## Finding the biaxial strain in the (001) plane at which ZrTiO4 (Pmn2_1) reaches a target mean nearest-neighbour distance

This section determines which biaxial strain in the (001) plane brings the mean nearest-neighbour distance of ZrTiO4 (Pmn2_1) to 1.8897 Å within 0.0005 Å, using PBEsol in VASP. Calculations are available only at -2, -1, 0, +1 and +2 %.

The initial run is made at −1 % and gives 1.8844 Å. So far the value is too low. It is known that stretching a crystal usually moves its atoms apart. The next run accordingly used 0 % and obtained 1.8861 Å.

A linear estimate from the last two runs places the target near +2.1 %. The closest setting that can be used is +2 %, and it yields 1.8898 Å. This meets the target 1.8897 Å within the tolerance, and no further run is needed.